The aim was a density of 4.315 g/cm³ for BaClF (P4/nmm), to within 0.030 g/cm³, by adjusting the share of Ba replaced by Sr. The calculations used PBE in VASP. No settings other than 0, 25, 50, 75 and 100 % can be used for the runs.

At 100 %, the calculation gives 3.844 g/cm³. With the first run at the end of the available range giving a value that is too low, all remaining settings lie on one side of it. Of these, 50 % is tried next and gives 4.146 g/cm³. A straight line through the last two runs reaches the target at about 22 %. The nearest available setting is 25 %, which gave 4.298 g/cm³. That is close enough to the target of 4.315 g/cm³, and the search concludes after three runs.

The full set of runs, in the order in which they were carried out, is given below.

```
share replaced (%)  density (g/cm³)
100                           3.844
50                            4.146
25                            4.298
```